## MgF2 (rutile): setting the volume per atom by way of the biaxial strain in the (001) plane

The question here is at which biaxial strain in the (001) plane the volume per atom of MgF2 (rutile) reaches 11.83 Å³, within 0.03 Å³, and we answer it with PBE calculations in CP2K. What we have to work with is a fixed set of settings, namely -1.6, -0.8, 0, +0.8 and +1.6 %.

Beginning at −0.8 %, the result is 11.56 Å³.

The value so far is too low, and since stretching a crystal usually gives it more volume, the next setting to try is +0.8 %, which gives 11.82 Å³.

This lands close enough to 11.83 Å³, so we are done after two runs.